### Minimum direct gap of SiO2 (P3_221) as a function of thickness of a film with (0001) faces

This search seeks the thickness of a film with (0001) faces at which the minimum direct gap of SiO2 (P3_221) equals 4.51 eV within 0.01 eV, computed with r2SCAN+D3(BJ) in VASP 6.6.1. All crystal structures had been relaxed with r2SCAN prior to these calculations. The accessible settings are restricted to 7.3, 9.1, 10.9 and 12.7 Å.

Starting at 12.7 Å gives 4.54 eV.

An end setting was tried first, and its result exceeded the target. Settings on one side are left, so 10.9 Å is run next, yielding 4.51 eV. This meets the target of 4.51 eV within tolerance, ending the search after two runs.